**Target effective hole mass for SiSe2 (Ibam): search over biaxial strain in the (001) plane**

At which biaxial strain in the (001) plane does the effective hole mass of SiSe2 (Ibam) reach 1.106 mₑ, within 0.010 mₑ? We answer this with rev-vdW-DF2 calculations in VASP. The setting can take the values -1.5, -0.75, 0, +0.75 and +1.5 %, and runs at intermediate settings are not possible.

We start at 0 % and obtain 1.216 mₑ. Too high, but a single run does not tell us the direction. At -0.75 % the result is 1.163 mₑ. A straight line through the last two runs reaches the target at about -1.56 %. The nearest available setting is -1.5 %, which gives 1.111 mₑ. With this, the target is met and the search is complete.

The table below lists all runs described above, in the order in which they were made.

| strain (%) | hole mass (mₑ) |
|---|---|
| 0 | 1.216 |
| -0.75 | 1.163 |
| -1.5 | 1.111 |